Exercise: which of 12 crystals that contain yttrium has a band gap of 3.29 eV, within 0.20 eV? The band gap is calculated with PBE in FLEUR MaX-R8.1, one candidate at a time. The structures used here come from an earlier relaxation with LDA.

We start from the mean atomic mass, which is known for all candidates:

```
candidate,structure,mean atomic mass (u)
LuYO3,P3m1,62.4
YScO3,R3c,36.4
YAlO3,P3m1,32.8
YAlN2,P-6m2,36.0
YSc,WC type,66.9
YSn3,Cu3Au type,111.3
YGaN2,P3m1,46.7
Y3Sc5N8,Cmm2,37.7
YAlO3,R-3,32.8
YBiTeO2,I4mm,91.5
Y6SiPbC2,P4/mmm,79.3
YNbO4,P-4m2,41.0
```

Among crystals that contain yttrium, a higher mean atomic mass mostly goes with a smaller band gap. This is known from earlier results, and it guides our choice.

1. First we calculate Y6SiPbC2. This gives 0.00 eV.
2. The value is below the target. The next candidate should have a lower mean atomic mass. We take YAlN2, whose mean atomic mass is 36.0 u. The result is 0.55 eV.
3. The value falls short of the target. Next is YAlO3 (P3m1), with a lower mean atomic mass, namely 32.8 u. The calculation gives 3.17 eV.

This crystal meets the target of 3.29 eV. We stop after three runs.